Selecting among films that contain silicon by their ionisation energy

The aim is to find, among 11 films that contain silicon, a crystal whose ionisation energy is 4.1 eV to within 0.1 eV. Candidates were calculated one after another using r2SCAN in the unnamed code.

For each candidate, the band gap has already been calculated. These values are collected below.

| candidate | crystal structure | film | band gap (eV) |
|---|---|---|---|
| Si3As3N(0001) | P6_3/m | 7.7 Å | 0.793 |
| SiGeN2O(100) | P2_1 | 14.3 Å | 3.614 |
| Si9Pb(11-20) | R3m | 5.9 Å | 0.153 |
| Zn2SiO4(010) | Pbam | 4.7 Å | 2.172 |
| Ag2SiSe3(100) | Cmc2_1 | 18.0 Å | 1.375 |
| LaSi(010) | Pnma | 4.0 Å | 0.407 |
| CdSiN2(010) | Pna2_1 | 16.7 Å | 1.850 |
| MgGa2SiN4(100) | I-42m | 9.1 Å | 0.375 |
| Si5C(100) | I-4m2 | 5.4 Å, H-capped | 0.510 |
| CdSiP2(110) | I-42d | 18.0 Å | 1.352 |
| Cs2SiF6(110) | Fm-3m | 12.5 Å | 7.451 |

Among films that contain silicon, a larger band gap has in earlier results mostly gone together with a higher ionisation energy, and the search makes use of this.

1. A first calculation on CdSiN2(010) yields 5.7 eV.
2. To lower the result, a candidate with a smaller band gap is needed. Si9Pb(11-20), at 0.153 eV, gives 4.1 eV.

The result falls within the tolerance, so this crystal is the one that was looked for, and the search ends after two runs.